Determination of the biaxial strain in the (010) plane that yields a target volume per atom in NiGe (Pnma)

For NiGe (Pnma), the biaxial strain in the (010) plane is sought at which the volume per atom comes to 13.863 Å³, with a tolerance of 0.010 Å³. The runs are PBE calculations performed in Quantum ESPRESSO. Only the settings -1, 0, +1 and +2 % are accessible to the calculations.

A first calculation at 0 % gives 13.707 Å³. The current value is too low. It is known that stretching a crystal usually gives it more volume. The search therefore moves to +1 %, which yields 13.815 Å³. The change was in the right direction but insufficient, so the next run is made further on, at +2 %. It yields 13.863 Å³. The target, 13.863 Å³, is thus reached within the tolerance after three runs.